## Which of the crystals that contain zirconium has the wanted formation energy

Here the question is which of 12 crystals that contain zirconium gives a formation energy of -0.93 eV/atom. A deviation of 0.10 eV/atom is allowed. The formation energy is calculated candidate by candidate, using PBEsol in GPAW 26.7.0.

We start from known values. Earlier calculations give the volume per atom of all candidates, listed here.

| candidate | volume per atom (Å³) |
|---|---|
| ZrHfC2 (Imma) | 12.49 |
| Sr2ZrTiO6 (P4/mmm) | 12.99 |
| ZrTaCu2 (P4mm) | 15.69 |
| ZrTiO4 (Pc) | 10.80 |
| CaZrCo2O6 (R32) | 9.65 |
| CaZrIr4 (F-43m) | 16.89 |
| Zr3Ga2 (P4/mbm) | 19.38 |
| ZrGeN2 (P-6m2) | 12.32 |
| ZrHf2O6 (P-3m1) | 10.73 |
| ZrSiN2O (Cc) | 15.33 |
| Zr2TaSiC2 (P3m1) | 13.98 |
| ZrHfMo4 (F-43m) | 17.66 |

The choice is guided by earlier results. In crystals that contain zirconium, the volume per atom and the formation energy mostly rise together. A larger volume per atom points to a higher formation energy.

The first calculation is for Sr2ZrTiO6. It gives a formation energy of -3.27 eV/atom. The result is below the target. A crystal with a larger volume per atom is needed. Zr3Ga2 has a volume per atom of 19.38 Å³, and it gives -0.58 eV/atom. A linear estimate points to a volume per atom of roughly 18.55 Å³. Of the remaining crystals, ZrHfMo4 is closest, with 17.66 Å³. The calculation gives -0.15 eV/atom. Against the rule of thumb, ZrHfMo4 moved the result away from the target. The volume per atom is not the only factor. The search continues. Since the result is too high, ZrTaCu2 is chosen next for its smaller volume per atom of 15.69 Å³. Its calculated value is 0.05 eV/atom. This step went the wrong way. ZrTaCu2 was chosen for its volume per atom, but the result moved away. The volume per atom alone does not decide. The search continues. Since the value is too high, we choose Zr2TaSiC2, whose volume per atom is smaller at 13.98 Å³. Its result is -0.84 eV/atom. The value lies within the tolerance. The crystal we wanted has been found.